Search over biaxial strain in the (110) plane for a chosen volume per atom of SmClO (P4/nmm)

This section looks for the biaxial strain in the (110) plane that gives SmClO (P4/nmm) a volume per atom of 18.56 Å³, within 0.03 Å³. All runs use PET-OMat-S in UPET 0.3.1. Calculations are available only at -0.8, 0, +0.8 and +1.6 %.

The search starts at −0.8 %. The result is 17.98 Å³. A result that is too low calls for a change of setting. The change is chosen because stretching a crystal usually gives it more volume. 0 % is taken next. It yields 18.17 Å³. A linear estimate from the last two runs puts the target near +1.64 %. The closest setting that can be used is +1.6 %. The run there gives 18.58 Å³. The tolerance is met. The search took three runs in total.

For reference, the following table gives every run in the order in which it was made.

\begin{tabular}{lr}
\hline
strain (\%) & volume per atom (Å³) \\
\hline
-0.8 & 17.98 \\
0 & 18.17 \\
1.6 & 18.58 \\
\hline
\end{tabular}